I used PET-OMat-S+D3(BJ) in UPET to find which of 11 crystals of three elements reaches a transverse speed of sound of 3.6 km/s. The tolerance was 0.1 km/s, and each run covered one candidate. The mean nearest-neighbour distance of every candidate is already known from earlier calculations. I have listed them below.

| candidate | structure | mean nearest-neighbour distance (Å) |
|---|---|---|
| SiGeO4 | Cmmm | 1.8135 |
| WSnO5 | C2 | 1.9270 |
| TiPtGe | half-Heusler | 2.5665 |
| Sc2AlN3 | I4/mmm | 2.0859 |
| SnSO | P2_13 | 2.3071 |
| YScN2 | R3m | 2.1378 |
| In2AsP | Cm | 2.5761 |
| K2CuCl4 | P4/mmm | 2.5436 |
| Cs5Sr2Sb3 | I4/mmm | 3.7042 |
| GaIn2N3 | Immm | 2.2154 |
| Zr3Si3N8 | R3 | 1.8060 |

Earlier results tell us something about crystals of three elements. When the mean nearest-neighbour distance is larger, the transverse speed of sound is mostly lower. I relied on that.

The search began with TiPtGe. That gives 2.2 km/s. Too low, so I picked Sc2AlN3, whose mean nearest-neighbour distance is smaller at 2.0859 Å. Its result is 6.2 km/s. Joining the last two results with a straight line, the target falls at a mean nearest-neighbour distance of about 2.3983 Å. Of the remaining crystals, SnSO is closest, at 2.3071 Å. It gives 1.9 km/s. A straight line through the last two points suggests a mean nearest-neighbour distance of about 2.2196 Å. So I took GaIn2N3, at 2.2154 Å, the closest remaining match. That gives 3.6 km/s. This is the one. The search among the crystals stops here.